Candidates are calculated one after another until one has a Debye temperature of 332.1 K, within 20.0 K. The pool holds 13 crystals of space group R-3m. The method is PET-OMat-S in UPET 0.3.1. Earlier calculations provide the volume per atom for all candidates. The table gives them.

| candidate | volume per atom (Å³) |
|---|---|
| NaAsSe2 | 23.699 |
| Y4MgScRh2 | 23.273 |
| Ta5Al2C3 | 13.883 |
| InBiTe2 | 35.042 |
| Li5Zr2 | 19.333 |
| Ti3NbN4 | 9.961 |
| TiNiSi4 | 14.842 |
| SiC | 11.115 |
| Pb2SeS | 28.518 |
| LiScS2 | 18.003 |
| TaCr4C5 | 9.102 |
| Co2Ni4Pd | 11.571 |
| Sc2AlInN4 | 11.133 |

The choice of candidate follows a rule for crystals of space group R-3m. In earlier results, a larger volume per atom mostly came with a lower Debye temperature. Candidate one is Pb2SeS. The calculated value is 193.7 K. A result that is too low calls for a smaller volume per atom. The candidate NaAsSe2 has 23.699 Å³. It yields 263.8 K. If the last two results are joined by a straight line, the target corresponds to a volume per atom of roughly 19.004 Å³. Among those not yet calculated, Li5Zr2 (19.333 Å³) is nearest, and the result is 268.5 K. This is below the target. The next candidate should have a smaller volume per atom. The choice is LiScS2 (18.003 Å³), which gives 452.5 K. No match was found. For the wanted crystal, the volume per atom should lie between 18.003 Å³ and 19.333 Å³. This follows from the results so far and from the rule that guided the search. No candidate left untried falls between these values. The result nearest to this range was that of Li5Zr2, at 268.5 K.